The question considered here is which of 12 crystals of space group Fm-3m that contain fluorine reaches a band gap of 1.45 eV to within 0.30 eV. Calculations in the unnamed code with PBE address it, candidate by candidate.

For each candidate, the volume per atom has been determined in previous calculations, as summarised in the table below.

| candidate | volume per atom (Å³) |
|---|---|
| ZrMnF6 | 17.9 |
| ZrNiF6 | 16.5 |
| Cs2LiMoF6 | 17.0 |
| Cs2ZnMoF6 | 24.0 |
| Cs2SiF6 | 20.9 |
| Cs2CdMoF6 | 25.0 |
| Cs3FeF6 | 22.3 |
| Cs2NaMoF6 | 18.2 |
| K2SiF6 | 15.8 |
| Cs6TeSF2 | 39.5 |
| Cs2HgMoF6 | 25.2 |
| LiInTl2F6 | 15.8 |

The choice of candidates draws on earlier results for crystals of space group Fm-3m that contain fluorine, which indicate that a larger volume per atom mostly goes together with a smaller band gap.

The first candidate is K2SiF6, with a band gap of 7.18 eV. Since the result exceeds the target, the next candidate is chosen with a larger volume per atom. This is Cs2HgMoF6, with a volume per atom of 25.2 Å³, and its calculation yields 0.00 eV. A linear estimate from the last two results puts the target near a volume per atom of 23.3 Å³. The closest remaining candidate is Cs2ZnMoF6 (24.0 Å³), which yields 0.00 eV. Since the result falls short of the target, the next candidate is chosen with a smaller volume per atom. This is Cs2SiF6, with a volume per atom of 20.9 Å³, and its calculation yields 6.86 eV. Drawing a straight line through the two most recent results, the target corresponds to a volume per atom of roughly 23.3 Å³. Among the candidates left, Cs3FeF6, with 22.3 Å³, lies closest, and its calculation gives 1.60 eV. The deviation from the target lies within the tolerance. This crystal is accordingly the one sought, found after five runs.